For Sc2GaIn2N5 (Cm), we searched for the shear strain between [100] and [010] at which the mean nearest-neighbour distance equals 2.1975 Å to within 0.0020 Å, using r2SCAN as implemented in the unnamed plane-wave code. The setting can take only the values 0, +1.5, +3 and +4.5 %, and no other values were available for the calculations.

The first run, at 0 %, gives 2.2091 Å. Because the first run was made at an extreme setting and its value came out too high, the search can move in one direction only. With +1.5 %, the result is 2.1982 Å. This is within the tolerance of the target, and the search ends here.